Here we search for the share of As replaced by Sb that gives Al4GaAs3P2 (Imm2) a mean nearest-neighbour distance of 2.422 Å, to within 0.005 Å. The calculations are done with PBEsol, using VASP 6.6.1. Only the following settings are open to us for calculations: 0, 16.7, 66.7, 83.3 and 100 %. Any answer must come from one of these.

To start, we run the calculation at 0 %. It gives 2.409 Å. With 16.7 %, the next run gives 2.422 Å. We chose this setting because the first run, made at one end of the range, gave a value that was too low, which leaves only the settings on one side. That result lies within the tolerance, and we can stop here. The search took two runs.